### Matching a wanted mean nearest-neighbour distance within crystals that contain tin

We search 12 crystals that contain tin for a mean nearest-neighbour distance of 2.06 Å, within 0.03 Å. Each candidate is calculated in turn with PBEsol in Quantum ESPRESSO.

The known mean atomic mass of the candidates is as follows.

| candidate | structure | mean atomic mass (u) |
|---|---|---|
| SnSiO4 | Pmma | 35.13 |
| Ti12In2SiSn | P-6m2 | 59.43 |
| TaSn | zinc blende | 149.83 |
| PdSn | Pnma | 112.56 |
| CaSnO3 | I4/mcm | 41.36 |
| CdSnO3 | C2/m | 55.82 |
| NaLiMoSnO6 | R3 | 34.06 |
| MgSnN2 | P3m1 | 42.76 |
| GeSn | R-3m | 95.67 |
| Sn4SeS3 | Pm-3m | 81.25 |
| ZrPdSn | half-Heusler | 105.45 |
| Ge3SnSe4 | Cmmm | 81.56 |

Earlier results for crystals that contain tin show that those with a higher mean atomic mass mostly have a larger mean nearest-neighbour distance. This guides the choice of candidate.

For Ti12In2SiSn, the first candidate, the mean nearest-neighbour distance is 2.82 Å.

The result is too high. We turn to a lower mean atomic mass and choose NaLiMoSnO6 (34.06 u). It yields 1.98 Å.

A straight line through the last two results puts the target at a mean atomic mass of about 36.48 u. Of the crystals left, SnSiO4 comes nearest, with 35.13 u. It gives 1.71 Å.

This result goes the wrong way. By the rule of thumb, SnSiO4 should have come closer. Clearly the mean atomic mass is not the only factor. The search continues. Since the result is too low, CdSnO3 comes next. Its mean atomic mass of 55.82 u is higher. The calculation gives 2.05 Å.

This is the crystal that was looked for. The search took four runs.